Goal: find the biaxial strain in the (0001) plane at which RuMo7N8 (P-3m1) has a density of 9.38 g/cm³, give or take 0.01 g/cm³. Method: PET-OMAD-S in UPET 0.3.1. The runs are limited to the following settings: -1.5, -1, -0.5 and 0 %.

At -1.5 % the result is 9.56 g/cm³. The value so far is too high. Since stretching a crystal usually lowers its density, the next run goes to -1 %, which gives 9.50 g/cm³. A linear estimate gives about 0.00 %. The closest available setting is 0 %, with 9.38 g/cm³. That meets the target of 9.38 g/cm³: 0 % gives 9.38 g/cm³, after three runs in total.